The question is at which strain along [11-20] under uniaxial stress the density of Ni2SbAs (P-6m2) reaches 8.43 g/cm³, to within 0.01 g/cm³. Calculations with the unnamed code at the PBEsol level are used to answer it. Calculations are, however, available only at -1.5, 0, +1.5 and +3 %, so the answer must be drawn from these settings alone.

We begin at +3 %, which gives 8.39 g/cm³. Because stretching a crystal usually lowers its density, a value that is too low indicates which side of the range to explore. The next run, at 0 %, yields 8.47 g/cm³.

A straight line through the last two runs reaches the target at about +1.5 %. The nearest available setting is +1.5 %, which gives 8.43 g/cm³. As this is within the tolerance of the target, the search is complete, having required three runs in all.